Calculations with r2SCAN in the unnamed plane-wave code are used to find out at which shear strain between [010] and [001] the mean nearest-neighbour distance of Ni2CuSn (Amm2) equals 2.542 Å, within 0.001 Å. Only the following settings are available for runs: 0, +1.12, +2.25 and +3.38 %.

The run at 0 % comes first and gives 2.544 Å. The result at the extreme setting exceeds the target, which leaves settings on a single side. Of these, +1.12 % is the next to run, and it returns 2.542 Å. This result is close enough to the target of 2.542 Å, and we stop here after two runs.